We sought the share of Cu replaced by Pt at which the lattice parameter a of Cu (fcc) reaches 3.8791 Å, within 0.0200 Å, using MACE-MPA-0 calculations in MACE. Runs are available at 0, 25, 75 and 100 % and at no other settings.

At 25 %, the calculated value is 3.7306 Å. The value is too low. A further run at 100 % was needed to determine the direction of the trend, and gives 3.9766 Å. A linear estimate based on the last two points places the target near 70 %. We therefore ran at 75 %, the closest setting available, and obtained 3.8886 Å. This lies within the tolerance, and the search ends here.